Finding the biaxial strain in the (001) plane that gives CeCuAgGe2 (I-4m2) a chosen volume per atom

We want the volume per atom of CeCuAgGe2 (I-4m2) to come to 19.292 Å³, within 0.020 Å³, and ask which biaxial strain in the (001) plane achieves this. The answer comes from PET-OMat-S calculations in UPET 0.3.1. Only the settings -1, -0.5, 0, +0.5 and +1 % are open to calculation, and no values in between can be tried.

Starting at 0 %, we find 19.192 Å³. So far the value is too low. Physics gives a clear hint here: stretching a crystal usually gives it more volume. Following that hint, we move to +0.5 % and obtain 19.296 Å³. This meets the tolerance, and no further runs are needed.